# Finding a crystal with a given minimum direct gap among crystals of three elements

The task: find one of 13 crystals of three elements whose minimum direct gap is 1.977 eV, within 0.080 eV. We calculate candidates one by one with WC in GPAW 26.7.0. Earlier calculations give the formation energy of each candidate. The table lists them.

| candidate | formation energy (eV/atom) |
|---|---|
| RbBiTe2 (R-3m) | −0.59 |
| Si5CN8 (F-43m) | −0.63 |
| ScTaO4 (Cmmm) | −3.21 |
| YGa2N3 (Immm) | −0.64 |
| YInN2 (R-3m) | −0.86 |
| LiSbS2 (P3m1) | −0.60 |
| Zn3CdS4 (P3m1) | −0.76 |
| BAsO4 (I-4) | −1.70 |
| Al3AsP2 (I-4m2) | −0.55 |
| Mg4PCl5 (P-62m) | −1.50 |
| In4AsP3 (Amm2) | −0.21 |
| AlAgS2 (I-42d) | −0.77 |
| Si5SnC6 (P31m) | −0.06 |

The choice follows a trend from earlier results for crystals of three elements: a higher formation energy mostly comes with a smaller minimum direct gap.

1. The first candidate is Zn3CdS4. Its minimum direct gap comes out as 1.479 eV.
2. We need a higher value, so we move to a lower formation energy. YInN2 has −0.86 eV/atom and gives 1.944 eV.

This is the crystal we are looking for, so the search ends.